# A wanted maximum zone-centre phonon frequency without LO shift among crystals that contain oxygen

Among 14 crystals that contain oxygen, I want one whose maximum zone-centre phonon frequency without LO shift is 731 cm⁻¹, within 20 cm⁻¹. I run SevenNet-0+D3(BJ) in SevenNet, one candidate after another. The mean nearest-neighbour distance of every candidate is already known from earlier calculations. I list them here.

| candidate | mean nearest-neighbour distance (Å) |
|---|---|
| Cs2CdS2O6 (R-3m) | 1.9085 |
| SrCaZr2O6 (Cmmm) | 2.1907 |
| LiTaO3 (R-3) | 1.9591 |
| LaLuAl2O6 (Pm) | 1.9516 |
| BaTaNO2 (P4mm) | 2.1479 |
| ZrCdO3 (R3c) | 2.1100 |
| ScInO3 (R3m) | 2.0917 |
| Al4SiSnO10 (Amm2) | 1.8330 |
| CaZrI2O2 (P4mm) | 2.5252 |
| MgZnIn4O8 (F-43m) | 2.0817 |
| SiCO4 (F-43m) | 1.4136 |
| ScTaPb2O6 (Amm2) | 2.0595 |
| NaLiTa2O6 (Pmm2) | 2.0114 |
| BaLaScO4 (I4mm) | 2.1941 |

My choice follows earlier results for crystals that contain oxygen, in which the maximum zone-centre phonon frequency without LO shift is mostly lower where the mean nearest-neighbour distance is larger.

1. I begin with ScInO3 and get a maximum zone-centre phonon frequency without LO shift of 578 cm⁻¹.
2. Below target. The next choice is Cs2CdS2O6, with a smaller mean nearest-neighbour distance of 1.9085 Å, giving 921 cm⁻¹.
3. A linear estimate gives a mean nearest-neighbour distance of about 2.0100 Å. Among the remaining candidates, NaLiTa2O6 is closest with 2.0114 Å. It gives 865 cm⁻¹.
4. Too high. Moving to a larger mean nearest-neighbour distance, the next choice is MgZnIn4O8 (2.0817 Å), which yields 577 cm⁻¹.
5. The last two results, joined by a straight line, point to a mean nearest-neighbour distance of about 2.0441 Å. I pick ScTaPb2O6, at 2.0595 Å, and get 740 cm⁻¹.

So this is the one, and I stop here.